## Finding the biaxial strain in the (110) plane that gives ZrTiS4 (I-4m2) a chosen mean nearest-neighbour distance

At which biaxial strain in the (110) plane does the mean nearest-neighbour distance of ZrTiS4 (I-4m2) reach 2.428 Å, within 0.001 Å? Calculations with PBEsol in VASP 6.6.1 answer this. A run can be set up at -1, 0, +1 and +2 %, but not at any other setting.

Starting at 0 %, the calculation gives 2.425 Å. The current result is too low, and stretching a crystal usually moves its atoms apart. The search therefore continues with +1 %, which gives 2.428 Å. This is within the tolerance, and the search ends after two runs.